The question here is which of 9 crystals that contain oxygen reaches an elastic constant C11 of 109 GPa, give or take 8 GPa. We calculated the elastic constant C11 one candidate at a time, using MACE-MPA-0 in MACE.

Here are the formation energies of all the candidates, as found in earlier calculations.

| candidate | structure | formation energy (eV/atom) |
|---|---|---|
| SrAl2PbO6 | P4/mmm | -2.3729 |
| AlPO4 | I-4 | -2.8389 |
| Th2BiIO2 | P4mm | -2.4192 |
| MgSc2PbO6 | P-6m2 | -2.4964 |
| TiO | rock salt | -2.5082 |
| LaLuO3 | P6_3/mmc | -3.7047 |
| LuYSc2O6 | R3 | -3.6928 |
| Ca5S4O | I4/mmm | -2.2427 |
| SiSn6O8 | F-43m | -1.7354 |

Previous results for crystals that contain oxygen suggest that the formation energy and the elastic constant C11 tend to move in opposite directions: a higher formation energy mostly means a lower elastic constant C11. We let this guide our choice. The first candidate is SrAl2PbO6, and its elastic constant C11 comes out as 185 GPa. This is higher than we want, so we went to SiSn6O8, whose formation energy of -1.7354 eV/atom is higher. We get 32 GPa. Following a straight line through the last two points, the target should be at a formation energy of roughly -2.0562 eV/atom. Ca5S4O (-2.2427 eV/atom) is the closest remaining candidate, and it gives 106 GPa. This crystal fits the target of 109 GPa, and the search ends after three runs.